**Search among crystals of space group P-43m for a wanted minimum optical phonon frequency**

Among 8 crystals of space group P-43m, we looked for a crystal with a minimum optical phonon frequency of 544.90 cm⁻¹, within 6.00 cm⁻¹. Each candidate was calculated separately with r2SCAN in VASP.

For each candidate, the volume per atom was available from previous calculations. These values are listed here.

| candidate | volume per atom (Å³) |
|---|---|
| Ga3InAs4 | 24.13 |
| ScIn3N4 | 15.36 |
| Ga4BiAs3 | 24.88 |
| Si4GeC3 | 12.65 |
| Si3Ge5 | 21.66 |
| SiC7 | 6.85 |
| Ga4AsP3 | 20.83 |
| In4BiP3 | 28.59 |

Among crystals of space group P-43m, earlier results indicated that the minimum optical phonon frequency was mostly lower where the volume per atom was larger. The search was guided by this.

First, In4BiP3 was calculated, giving a minimum optical phonon frequency of 47.61 cm⁻¹. That was too low, so a crystal with a smaller volume per atom came next: SiC7, whose volume per atom was 6.85 Å³. It gave 543.46 cm⁻¹. This was the crystal we had been looking for, and the search ended there.